Matching a set band gap within a group of crystals that contain oxygen

A band gap of 0.46 eV, within 0.10 eV, is sought among 10 crystals that contain oxygen. Candidates are calculated one after another with PBE in CP2K 2026.2. The following table shows the mean nearest-neighbour distance for each candidate, taken from earlier calculations.

| candidate | mean nearest-neighbour distance (Å) |
|---|---|
| NaLaSn2O6 (Amm2) | 2.17 |
| NbVO4 (P-42_1m) | 1.98 |
| Ca2TaBiO6 (P4/mmm) | 2.23 |
| NaWO2 (R-3m) | 2.19 |
| SrCaTi2O6 (I-42m) | 2.09 |
| Sr4NbBiO8 (C2/m) | 2.20 |
| GeO2 (P3_121) | 1.78 |
| In2O3 (P-3m1) | 2.19 |
| ZrTiZn2O6 (R3) | 1.98 |
| ScAgO2 (R3m) | 2.13 |

For crystals that contain oxygen, earlier results link a larger mean nearest-neighbour distance with a smaller band gap in most cases. The choice of the next candidate followed this rule.

The first calculation, for Ca2TaBiO6, gives 0.00 eV.

This is too low. A crystal with a smaller mean nearest-neighbour distance is next. This is NaLaSn2O6, with a mean nearest-neighbour distance of 2.17 Å. It gives 0.94 eV.

A straight line through the last two results puts the target at a mean nearest-neighbour distance of about 2.20 Å. Of the remaining candidates, Sr4NbBiO8 comes nearest, with 2.20 Å. It gives 0.47 eV.

This crystal is the one sought. The search needed three runs in total.